Finding a crystal with a set mean nearest-neighbour distance among crystals that contain tantalum

The task was to find, among 11 crystals that contain tantalum, one whose mean nearest-neighbour distance was 1.946 Å within 0.030 Å. Candidates were calculated one at a time with OFR2 in VASP 6.6.1. Below is the mean atomic mass of each candidate, which was known before the search.

```
candidate	structure	mean atomic mass (u)
Ta2WMo	Heusler	160
Ti3TaAl2N2	P3m1	51
Sr2TaAlO6	Fm-3m	48
Y2TaNbO8	P2	48
Ba2ScTaO6	Fm-3m	60
LiTa2AgO6	R3	57
TaC	WC type	96
LiTaO3	R3c	47
Ti2Ta	Cmcm	92
Ta2RuW	Heusler	162
Hf2TiTaN2	Amm2	102
```

For crystals that contain tantalum, a higher mean atomic mass had mostly come with a larger mean nearest-neighbour distance in earlier results, so the search followed that trend. For the first candidate, Ta2WMo, the mean nearest-neighbour distance came out as 2.779 Å. Since the result was too high, we chose Ti3TaAl2N2, with a lower mean atomic mass of 51 u. It gave 2.266 Å. This was too high, so the next candidate had a lower mean atomic mass: LiTaO3, at 47 u. It gave 1.940 Å. This was the crystal the search had been looking for, found after three runs.